The share of Ti replaced by Nb at which TiC (rock salt) reaches the target entropy at 298 K

The aim is to find the share of Ti replaced by Nb at which TiC (rock salt) has an entropy at 298 K of 13.0 J/(K·mol of atoms), to within 0.4 J/(K·mol of atoms). Each run uses PET-OMAD-S in UPET. Calculations are available only at 0, 25, 50, 75 and 100 %.

A first calculation at 50 % yields 15.3 J/(K·mol of atoms).

A second point is needed, as the first is too high and says nothing about the trend. At 25 % the value is 13.9 J/(K·mol of atoms).

The last two runs, joined by a straight line, meet the target near 9 %. Of the available settings, 0 % is closest. It gives 13.0 J/(K·mol of atoms).

The target was 13.0 J/(K·mol of atoms). This result is within the tolerance, so no further run is needed.